The aim is to locate the biaxial strain in the (100) plane for which the mean nearest-neighbour distance of KInBrCl (P4mm) comes to 3.270 Å within 0.001 Å, using PBEsol in VASP. Keep in mind that the available settings are limited to -1, 0, +1 and +2 %.

The first run, at +1 %, gives 3.263 Å. The value so far is too low, and since stretching a crystal usually moves its atoms apart, the next setting to try is +2 %, which gives 3.270 Å. This is close enough to the target of 3.270 Å, and the search ends after two runs.